We search for the strain along [010] under uniaxial stress at which the band gap of MgSiO3 (Cmcm) reaches 5.129 eV within 0.020 eV, computing each run with PBEsol in FLEUR. A relaxation with r2SCAN precedes these calculations and fixes the structures. The setup permits runs at -1, 0, +1 and +2 %. No intermediate or further settings enter the calculation.

We start at 0 % and obtain 5.044 eV. We are below the target and do not yet know the direction, so we probe +1 %. The result is 4.943 eV.

From a linear estimate through the last two points, the target lies at about -0.8 %. At the nearest setting, -1 %, we find 5.137 eV. This is close enough to the target of 5.129 eV, and the protocol ends after three runs.